We search 14 crystals with the half-Heusler structure for a longitudinal speed of sound of 3.4 km/s, within 0.1 km/s, using PET-MAD-S 1.6 calculations in UPET 0.3.1, one candidate after another.

Earlier calculations give the mean nearest-neighbour distance of each candidate, listed in the table below.

```
candidate  mean nearest-neighbour distance (Å)
HfNF                                      2.22
MgAuSb                                    2.81
TaIrGe                                    2.60
AlGaAu                                    2.62
CaHgBi                                    3.10
ZrRuTe                                    2.73
HfPtSi                                    2.63
LiZnSb                                    2.74
KInSn                                     3.20
HfRuTe                                    2.71
ZrPdSn                                    2.75
NaBeAs                                    2.52
InAgAu                                    2.79
ScAuGe                                    2.70
```

For crystals with the half-Heusler structure, the mean nearest-neighbour distance and the longitudinal speed of sound mostly move in opposite directions in earlier results, with a larger mean nearest-neighbour distance going with a lower longitudinal speed of sound. The choice below follows this.

The first candidate is ScAuGe, with a longitudinal speed of sound of 4.2 km/s. The result is too high, so the search moves to a larger mean nearest-neighbour distance. For MgAuSb, with 2.81 Å, the value is 3.6 km/s. That is too high, so the next candidate should have a larger mean nearest-neighbour distance: CaHgBi, with 3.10 Å. It gives 2.5 km/s. After three runs, the search stops without a match. The results so far and the rule behind the search say that the wanted crystal should have a mean nearest-neighbour distance between 2.81 Å and 3.10 Å. None of the untried candidates falls in that range. The closest result was that of MgAuSb, with 3.6 km/s.